### The effective hole mass of crystals of space group P3m1: locating a target value

The task is to find, among 11 crystals of space group P3m1, a crystal whose effective hole mass is 0.17 mₑ. A deviation of 0.03 mₑ is allowed. The calculations use PBEsol in VASP, one crystal after another.

We already know the band gap of every candidate from earlier calculations. The values are as follows.

```json
[
  {"candidate": "NaLi5Bi2", "band gap (eV)": 0.5},
  {"candidate": "ScIn3N4", "band gap (eV)": 0.6},
  {"candidate": "MgZnCd4S6", "band gap (eV)": 1.3},
  {"candidate": "Sc4AlGa3N8", "band gap (eV)": 2.3},
  {"candidate": "Al4GaB7N12", "band gap (eV)": 2.7},
  {"candidate": "YSc3Al4In4N12", "band gap (eV)": 1.6},
  {"candidate": "NaAsTeSe", "band gap (eV)": 0.6},
  {"candidate": "Y2AlGa3N6", "band gap (eV)": 1.0},
  {"candidate": "Pb6Te2SeS3", "band gap (eV)": 0.8},
  {"candidate": "YGa4InN6", "band gap (eV)": 0.8},
  {"candidate": "Y3ScO6", "band gap (eV)": 3.6}
]
```

Among crystals of space group P3m1, a larger band gap mostly goes with a larger effective hole mass. This is known from earlier results, and it guides our choice.

First we calculate Al4GaB7N12. This gives 0.72 mₑ. This is too high. So we pick a crystal with a smaller band gap: Sc4AlGa3N8, with 2.3 eV. It gives 3.48 mₑ. For Sc4AlGa3N8 the value moved the wrong way. The rule of thumb fails here. The band gap alone does not decide the result. We continue. We are too high. A crystal with a smaller band gap should help. NaLi5Bi2 has 0.5 eV and gives 0.19 mₑ. This matches the target of 0.17 mₑ, so this crystal is the answer.